The problem is to find the strain along [100] under uniaxial stress at which the mean nearest-neighbour distance of Si3Ge6Sn (Cm) reaches 2.4153 Å, within 0.0010 Å. Calculations with PBEsol in the unnamed plane-wave code are used to answer it. Calculations are available only at the following settings: -1.2, 0, +1.2 and +2.4 %.

At 0 %, the initial run gives 2.4240 Å.

We know from physics that stretching a crystal usually moves its atoms apart. With the present value too high, the appropriate next setting is −1.2 %, and the calculation there gives 2.4149 Å.

This lies within the tolerance of the target, and the search ends here after two runs.